Finding the share of Si replaced by Sn that gives SiGe (zinc blende) the wanted density

For SiGe (zinc blende), we look for the share of Si replaced by Sn at which the density comes to 5.02 g/cm³, allowing 0.07 g/cm³ either way. We use r2SCAN in the unnamed plane-wave code for each calculation. We can only run the calculations at the following settings: 0, 25, 50, 75 and 100 %. Values in between are not available.

Our first run is at 50 %. It gives 4.89 g/cm³. That is too low, and one run alone does not tell us which way to go, so we make a second run at 25 %. It gives 4.46 g/cm³. Moving in this direction made things worse, so next we try 75 %, on the other side, and get 5.25 g/cm³. So the search ends without a match. The target, 5.02 g/cm³, lies between the results of the neighbouring settings 50 % and 75 %, and neither is close enough. Of the two, 50 % comes closest with 4.89 g/cm³. If we join the two results with a straight line, it crosses the target at about 59 %.